Which of 13 crystals of three elements has a refractive index of 1.65, within 0.04? The refractive index was calculated with AM05 in VASP 6.6.1, one candidate at a time. The crystal structures were relaxed beforehand with PBEsol, a different method from the one used for the values here.

The band gap of each candidate is known from earlier calculations and listed below.

| candidate | structure | band gap (eV) |
|---|---|---|
| PbIF | P4/nmm | 1.94 |
| YTaO4 | P-4m2 | 2.31 |
| HfPtGe | half-Heusler | 1.18 |
| Al2GaN3 | P6_3mc | 3.24 |
| Al2BN3 | P6_3mc | 4.26 |
| CsKSe | half-Heusler | 2.02 |
| B2AsN | Cm | 1.85 |
| Al2InN3 | P6_3mc | 1.33 |
| AlTlF4 | P4/mmm | 4.27 |
| ScAl2N3 | P6_3mc | 3.20 |
| TaSbO5 | Pm | 1.25 |
| PbClF | P4/nmm | 3.43 |
| Tl3IBr2 | P-6m2 | 1.71 |

Earlier data on crystals of three elements point the way here. Those with a larger band gap mostly show a lower refractive index.

The search begins with YTaO4, which gives 2.43. Since the value is too high, the next candidate should have a larger band gap. That is PbClF, at 3.43 eV, and it yields 2.16. Above the target, so the search turns to a larger band gap. For AlTlF4, with a band gap of 4.27 eV, the result is 1.67. That matches the target of 1.65, and the search ends with this crystal.